At which pressure does the minimum direct gap of Al3InN4 (Pm-3m) come to 3.517 eV, within 0.010 eV? I answered this with LDA calculations in Quantum ESPRESSO. The settings are limited to 0, 3, 6 and 9 GPa, so any run has to use one of them.

At 0 GPa, the first run gave 3.315 eV. Starting from the extreme setting gave a result below the target, so there was only one direction left to go. I moved to 3 GPa, and the result was 3.417 eV. Following a straight line through the last two runs leads to about 5.9 GPa. The nearest available setting, 6 GPa, gave 3.515 eV. Since this lies within the tolerance, no further runs were needed. The search took three runs in total.